Pressure and the density of RbPbI2Br (Pmmm): locating a target value

Exercise: at which pressure does the density of RbPbI2Br (Pmmm) reach 5.8 g/cm³, within 0.1 g/cm³? We answer this with calculations using r2SCAN in GPAW 26.7.0. The allowed settings are 0, 1.5, 3 and 6 GPa. We cannot run a calculation at any other setting.

At 0 GPa, the first calculation gives 4.6 g/cm³. The value so far is too low. We know that pressure raises the density. So the next setting is 1.5 GPa, on the side this points to. It gives 5.0 g/cm³. The direction was right. The step was too small. A run at 3 GPa gives 5.3 g/cm³. Fit a straight line to the last two points. The target falls at about 5.5 GPa. So the next run is at 6 GPa. It gives 5.8 g/cm³. This is within the tolerance, so the search ends.

The next table sums up every run described above. The order is the order of the runs.

| pressure (GPa) | density (g/cm³) |
|---|---|
| 0 | 4.6 |
| 1.5 | 5.0 |
| 3 | 5.3 |
| 6 | 5.8 |